Adjustment of the entropy at 298 K of GaSb (zinc blende) by share of Ga replaced by In

At which share of Ga replaced by In does the entropy at 298 K of GaSb (zinc blende) come to 39.3 J/(K·mol of atoms), to within 0.2 J/(K·mol of atoms)? Calculations with PET-OMAD-S in UPET are used to answer this. Calculations are available only at the following settings: 0, 25, 50, 75 and 100 %.

The first run, at 100 %, gives 43.8 J/(K·mol of atoms). At the extreme setting used first, the value was too high. This leaves only the settings on one side to be tried. The run at 75 % gives 43.1 J/(K·mol of atoms). The last step moved the value in the right direction but not far enough, so the next run is made further on, at 25 %. It gives 40.6 J/(K·mol of atoms). Although the last step brought the value closer to the target, it was insufficient, and a run at 0 %, further along, follows. It yields 39.3 J/(K·mol of atoms). With this result inside the tolerance, the search is complete after four runs.

The table that follows gathers all of the runs described above, in their original order.

```
share replaced (%)  entropy at 298 K (J/(K·mol of atoms))
100                                                  43.8
75                                                   43.1
25                                                   40.6
0                                                    39.3
```